This search sought the strain along [1-100] under uniaxial stress giving CuCl (wurtzite) a mean nearest-neighbour distance of 2.3298 Å, within 0.0008 Å. All runs used PBE with VASP. Runs were possible only at -2, -1, 0, +1 and +2 %.

The search started at 0 %, which gave 2.3323 Å.

The last value came out too high. As stretching a crystal usually moves its atoms apart, the appropriate side was clear, and -1 % produced 2.3283 Å. Results for the neighbouring settings -1 % and 0 % fell on either side of 2.3298 Å, both outside the tolerance, so no setting was found. Interpolating linearly gave about -0.6 %. The closest run was -1 %, with 2.3283 Å.